## Finding the pressure that gives KMgF3 (cubic perovskite) a target volume per atom

Runs with PBEsol in VASP 6.6.1 are used to find the pressure at which the volume per atom of KMgF3 (cubic perovskite) equals 11.47 Å³ within 0.06 Å³. Calculations are available only at the following settings: 0, 3, 6 and 9 GPa.

The first run, at 6 GPa, gives 11.81 Å³.

So far the result is too high. It is known that pressure lowers the volume per atom. The search therefore continues with 9 GPa and obtains 11.48 Å³. The run at 9 GPa gives 11.48 Å³, which meets the target. That ends the search after two runs.